**Locating the strain along [110] under uniaxial stress at which ZrSnO3 (P4mm) attains a given uniaxial stress**

To establish the strain along [110] under uniaxial stress that gives ZrSnO3 (P4mm) a uniaxial stress of −0.647 GPa (tolerance 0.100 GPa), a series of PBEsol calculations was performed with GPAW 26.7.0. Runs are available at -1, -0.5, +0.5 and +1 % and at no other settings.

The search started at +1 %, where the value obtained was 1.553 GPa.
It is known that more stretching needs more tensile stress. With the current value too high, the search moved to −0.5 %, where the result was −0.639 GPa.
With this value inside the tolerance, the search was concluded.